**Determination of the share of Zr replaced by Li that gives ZrN (rock salt) a prescribed lattice parameter a**

The aim is to establish the share of Zr replaced by Li for which the lattice parameter a of ZrN (rock salt) lies within 0.001 Å of 4.538 Å. To this end, runs at several settings were made with PBEsol in the unnamed code. Only the settings 0, 3.7, 6.25 and 12.5 % are accessible to calculation.

Starting at 0 %, one obtains 4.552 Å. The search began at a setting at the edge of the range, where the value proved too high. This leaves settings on a single side, of which 3.7 % comes next. Its result is 4.545 Å.

Drawing a straight line through the two most recent results, one expects the target at roughly 7.4 %. At 6.25 %, the nearest setting to this, the value is 4.538 Å. This value lies within the tolerance, so no further runs are needed.